The search covers 11 crystals of space group P4/mmm, with the goal of a degree of spin polarisation near the Fermi level of 79 % to within 3 %. Candidates are calculated one by one with r2SCAN as implemented in the unnamed code.

For each candidate, the mean nearest-neighbour distance has already been calculated. These values are given in the table that follows.

\begin{tabular}{lr}
\hline
candidate & mean nearest-neighbour distance (Å) \\
\hline
FeCoPt2 & 2.67 \\
K2IrMoO6 & 2.09 \\
VAl2Ge & 2.72 \\
Ba2HfRuO6 & 2.20 \\
Nb2CoCu & 2.68 \\
Fe4CoNi2Pt & 2.51 \\
Sc2AlCo & 2.79 \\
Ba2TiTaO6 & 2.17 \\
Fe5Co4Pd & 2.47 \\
Ba2ZrRuO6 & 2.20 \\
Ba2NbRuO6 & 2.16 \\
\hline
\end{tabular}

For crystals of space group P4/mmm, earlier results show a general trend: where the mean nearest-neighbour distance is larger, the degree of spin polarisation near the Fermi level is mostly lower. This trend guides the choice.

The search begins with Fe5Co4Pd, and the calculation gives 39 %.

The result lies below the target, so the search turns to Ba2NbRuO6, whose mean nearest-neighbour distance of 2.16 Å is smaller. Its calculated value is 78 %.

Since this result is within the tolerance of the target value, the search among the candidates is complete.